This section searches 9 sheets that contain zirconium for an effective hole mass of 0.33 mₑ, within 0.01 mₑ. Each candidate is calculated in turn with GLLB-SC in GPAW. The structures used here come from an earlier relaxation with PBE+D3(BJ). Previous calculations provide the minimum direct gap of all candidates. The table below lists them.

```
candidate          form  minimum direct gap (eV)
ZrSeS          3 layers                    1.923
ZrS2           2 layers                    2.882
Zr2PtSnS8  single layer                    1.904
ZrBrN          2 layers                    3.515
ZrHfSe4        2 layers                    0.994
ZrHfSe2S2  single layer                    1.464
ZrHf3S8        2 layers                    2.171
ZrGeTe4    single layer                    1.250
ZrHfS4         2 layers                    2.157
```

For sheets that contain zirconium, earlier results link minimum direct gap and effective hole mass. A higher value of one mostly comes with a higher value of the other. The choice of candidates follows this.

ZrGeTe4 is calculated first. It gives 0.20 mₑ. This result is too low. A crystal with a larger minimum direct gap is therefore next. This is ZrSeS, with a minimum direct gap of 1.923 eV. It gives 0.27 mₑ. The result is too low. So the search turns to a larger minimum direct gap. The choice is ZrHf3S8, at 2.171 eV. Its result is 0.31 mₑ. Too low a value calls for a larger minimum direct gap. The next candidate is ZrS2, at 2.882 eV. The result is 0.33 mₑ. This is within the tolerance. This crystal is the one sought.